Biaxial strain in the (100) plane needed to reach a target density in Cd6TeSe5 (Cm)

For Cd6TeSe5 (Cm), the question is which biaxial strain in the (100) plane gives a density of 5.780 g/cm³, within 0.008 g/cm³. Calculations with LDA, run in VASP 6.6.1, are used to answer it. Keep in mind that runs exist only for -1.6, -0.8, 0, +0.8 and +1.6 %, so the answer must be one of these settings.

We begin at +0.8 %, where the calculation gives 5.823 g/cm³.
Because stretching a crystal usually lowers its density, a result that is too high tells us which side to search on. The next run uses +1.6 % and gives 5.784 g/cm³.
That result is close enough to the target of 5.780 g/cm³, and no further runs are needed.